# ReMo3S8 (Pm): adjusting biaxial strain in the (001) plane to reach a prescribed density

The aim is to find the biaxial strain in the (001) plane at which the density of ReMo3S8 (Pm) reaches 5.844 g/cm³, within 0.009 g/cm³. This is determined by a series of PBE+D3(BJ) calculations in VASP. Calculations are available only at the following settings: -0.8, 0, +0.8 and +1.6 %.

The search begins at 0 %, where the result is 5.906 g/cm³.

So far the value is too high. It is known that stretching a crystal usually lowers its density. The search therefore moves to +0.8 %, and the result is 5.844 g/cm³.

The result lies within the tolerance, so the search is concluded.